# Finding the biaxial strain in the (001) plane at which Si3GeC4 (Pmm2) attains a chosen density

The aim here is to find at which biaxial strain in the (001) plane the density of Si3GeC4 (Pmm2) comes to 3.808 g/cm³, within 0.010 g/cm³. I answer this with rev-vdW-DF2 calculations in VASP 6.6.1. Calculations can be carried out only at the following settings: -3, -2, -1 and 0 %.

My first run used 0 % and gave a value of 3.745 g/cm³. It is known that stretching a crystal usually lowers its density. As my value so far was too low, I moved to -1 %, where the calculation gave 3.813 g/cm³. This is close enough to 3.808 g/cm³ to fall within the tolerance, so no further runs were needed. Interpolating between the runs, exactly 3.808 g/cm³ would be reached at about -0.93 %.